I looked for the biaxial strain in the (001) plane at which PtGe2 (Pnnm) has a strain normal to the plane of 4.9 %, within 0.4 %. The runs used PET-MAD-S 1.6 in UPET 0.3.1. The calculations can only be done at -2, -1, +1 and +2 %, so those are the values to pick from.

First I tried -1 %. The result was 2.1 %. We are too low at this point. It is known that a crystal that is stretched in a plane usually gets thinner across it. That points to -2 %, which gives 4.9 %. So -2 % does it, with 4.9 %. In total I needed two runs.